The search covers 13 films with (11-20) faces and seeks a surface energy of 1.846 J/m², within 0.080 J/m², using r2SCAN in VASP for one candidate after another.

Each candidate already has a calculated mean nearest-neighbour distance from earlier work, listed here:

```json
[
  {"candidate": "MgCdSeS(11-20)", "crystal structure": "P3m1", "film": "6.3 Å", "mean nearest-neighbour distance (Å)": 2.45},
  {"candidate": "NbSiC2(11-20)", "crystal structure": "R3m", "film": "8.0 Å", "mean nearest-neighbour distance (Å)": 1.90},
  {"candidate": "MoSiC2(11-20)", "crystal structure": "R3m", "film": "4.6 Å", "mean nearest-neighbour distance (Å)": 1.87},
  {"candidate": "WSiC2(11-20)", "crystal structure": "R3m", "film": "9.3 Å", "mean nearest-neighbour distance (Å)": 1.90},
  {"candidate": "NaYS2(11-20)", "crystal structure": "R-3m", "film": "3.9 Å", "mean nearest-neighbour distance (Å)": 2.61},
  {"candidate": "MgCdTe2(11-20)", "crystal structure": "P3m1", "film": "6.9 Å", "mean nearest-neighbour distance (Å)": 2.76},
  {"candidate": "SrAlSi(11-20)", "crystal structure": "P-6m2", "film": "4.2 Å", "mean nearest-neighbour distance (Å)": 2.68},
  {"candidate": "AlInSbP(11-20)", "crystal structure": "R3m", "film": "8.6 Å", "mean nearest-neighbour distance (Å)": 2.47},
  {"candidate": "MgHg2Te2S(11-20)", "crystal structure": "P3m1", "film": "8.9 Å", "mean nearest-neighbour distance (Å)": 2.60},
  {"candidate": "NbP(11-20)", "crystal structure": "WC type", "film": "9.9 Å", "mean nearest-neighbour distance (Å)": 2.50},
  {"candidate": "Ba2N(11-20)", "crystal structure": "R-3m", "film": "9.8 Å", "mean nearest-neighbour distance (Å)": 2.53},
  {"candidate": "GaIn2Te2Se(11-20)", "crystal structure": "P3m1", "film": "4.2 Å", "mean nearest-neighbour distance (Å)": 2.74},
  {"candidate": "MgTe(11-20)", "crystal structure": "wurtzite", "film": "11.5 Å", "mean nearest-neighbour distance (Å)": 2.75}
]
```

In earlier results for films with (11-20) faces, the surface energy is mostly lower when the mean nearest-neighbour distance is larger. The candidates are chosen with this in mind. The first candidate is MgHg2Te2S(11-20). Its surface energy is 0.182 J/m². The result falls short of the target. The search moves to a smaller mean nearest-neighbour distance and takes NbSiC2(11-20) (1.90 Å), which gives 1.809 J/m². The search ends here, after two runs, with this crystal as the answer.